**Finding the thickness of a film with (11-20) faces at which Ga3AlAs4 (P3m1) reaches a chosen ionisation energy**

Our question concerns Ga3AlAs4 (P3m1): for which thickness of a film with (11-20) faces is its ionisation energy equal to 5.893 eV, within a tolerance of 0.020 eV? We answer it by calculation, using GPAW with PBE0@PBE. These calculations start from crystal structures that had been relaxed with PBE. In the present case, a calculation can be run at 4.1, 6.1, 8.1 and 10.1 Å only.

We begin at 4.1 Å and obtain 6.336 eV.
Since the first run sat at the edge of the available settings and its value was too high, the remaining settings all lie on one side. Of these, 6.1 Å is tried next and gives 6.096 eV.
Since the last step brought us closer without reaching the target, we continue in the same direction to 8.1 Å. The result is 5.977 eV.
The last step went in the right direction but not far enough, so we go further, to 10.1 Å. This gives 5.889 eV.
The result meets the target of 5.893 eV within the tolerance, and no further runs are needed.